We have 14 molybdenum-doped crystals and want the one whose change in volume per atom is 2.89 %, give or take 0.20 %. Using r2SCAN+rVV10 in the unnamed code, we compute the change in volume per atom candidate by candidate.

For reference, these are the distances to the site's neighbours of the candidates from earlier calculations.

| candidate | crystal structure | defect | mean distance to neighbours (Å) |
|---|---|---|---|
| CrRh3 | Cu3Au type | Mo-doped, cell of 32 atoms | 2.676 |
| VO2 | P4_2/mnm | Mo-doped, cell of 24 atoms | 1.926 |
| In2O3 | R-3c | Mo-doped, cell of 40 atoms | 2.129 |
| Si | Cmcm | Mo-doped, cell of 36 atoms | 2.444 |
| GaN | wurtzite | Mo-doped, cell of 36 atoms | 2.020 |
| WS2 | R3m | Mo-doped, cell of 48 atoms | 2.409 |
| TiCr2 | cubic Laves | Mo-doped, cell of 24 atoms | 2.476 |
| HgSe | P3_221 | Mo-doped, cell of 24 atoms | 2.592 |
| ZrS2 | CdI2 type | Mo-doped, cell of 27 atoms | 2.483 |
| W2C | P-31m | Mo-doped, cell of 27 atoms | 2.111 |
| KLi4NbO5 | P-1 | Mo-doped, cell of 44 atoms | 1.936 |
| TiW2CN2 | P-6m2 | Mo-doped, cell of 24 atoms | 2.169 |
| Nb2Ni | I4/mcm | Mo-doped, cell of 24 atoms | 2.962 |
| Sb2S3 | Pnma | Mo-doped, cell of 40 atoms | 2.484 |

The choice is guided by earlier results for molybdenum-doped crystals, in which those with a larger distance to the site's neighbours mostly have a smaller change in volume per atom. The first candidate is Mo-doped WS2, and its change in volume per atom comes out as −0.01 %. Too low, so we move to a smaller distance to the site's neighbours and try Mo-doped VO2 (1.926 Å), which gives 2.78 %. This is the crystal we were looking for, found after two runs.